An effective electron mass of 0.202 mₑ, within 0.020 mₑ, is looked for among 12 crystals that contain gallium. Candidates are calculated singly with r2SCAN in VASP.

For reference, band gap is listed below for all candidates, taken from calculations made earlier.

| candidate | band gap (eV) |
|---|---|
| ZnGaIn3CdO8 (R3m) | 1.8 |
| Ga4As3P (P-43m) | 1.2 |
| LaLuGa2O6 (I-42m) | 4.3 |
| GaIn2P3 (Imm2) | 1.3 |
| Sc2Al3GaN6 (Amm2) | 2.1 |
| GaH3NF3 (Aem2) | 6.3 |
| Ga2Se3 (Cc) | 1.6 |
| AlGa4As5 (R3m) | 1.1 |
| YGaO3 (cubic perovskite) | 3.3 |
| Al2Ga3N5 (R3m) | 2.8 |
| GaIn3H12 (R-3m) | 0.9 |
| NaMgGaO3 (C2/c) | 2.9 |

Among crystals that contain gallium, a larger band gap has mostly been found together with a larger effective electron mass in earlier results. The choice of the next candidate was guided by this.

First, Ga2Se3 is tried, giving 0.177 mₑ. With the result below the target, ZnGaIn3CdO8 is calculated next, as its band gap of 1.8 eV is larger. This yields 0.209 mₑ. This crystal matches the target of 0.202 mₑ within the tolerance and is taken as the result of the search.